We now use CP2K and PBE to find out at what strain along [100] under uniaxial stress the band gap of BiS2 (C2/m) comes to 0.876 eV, allowing a tolerance of 0.009 eV. These calculations start from crystal structures that had been relaxed with another method, namely PBEsol. Each calculation has to use one of the settings listed here: -1.6, -0.8, 0, +0.8 and +1.6 %.

We begin at −0.8 %, which gives 0.935 eV. The value is too high, but with only one run we do not yet know which direction to take. A second run at 0 % gives 0.994 eV. A straight line through the last two runs reaches the target at about −1.60 %. The nearest setting available is −1.6 %, which gives 0.880 eV. This is near enough to 0.876 eV, so we stop after three runs.